### Finding the share of W replaced by Mo at which WO3 (P6/mmm) reaches a target volume per atom

At which share of W replaced by Mo does the volume per atom of WO3 (P6/mmm) come to 14.92 Å³, within 0.01 Å³? This was determined from r2SCAN calculations in VASP. Only the settings 0, 33.3, 66.7 and 100 % are accessible in the present set of runs.

Our initial setting of 66.7 % gives 14.97 Å³. A second run at 100 %, made because the first value was too high and the direction not yet known, yields 14.92 Å³. This lies within the tolerance, and the search for 14.92 Å³ ended after two runs.